# Dependence of the strain normal to the plane of Li2TaNbO6 (R3) on biaxial strain in the (0001) plane, with a search for a set value

The aim is to find the biaxial strain in the (0001) plane that brings the strain normal to the plane of Li2TaNbO6 (R3) to 0.47 % within 0.10 %, using PBEsol calculations performed in Quantum ESPRESSO. The available runs are restricted to the settings -1.6, -0.8, +0.8 and +1.6 %.

At +0.8 %, the first run yields -0.47 %.

It is known that a crystal that is stretched in a plane usually gets thinner across it. With the present value too low, the appropriate next setting is -1.6 %, and it gives 1.00 %.

From the last two runs, a linear estimate puts the target at approximately -0.73 %. The next run is therefore at -0.8 %, the nearest setting available, and gives 0.49 %.

The result agrees with the target of 0.47 % within the tolerance, so no further run is needed.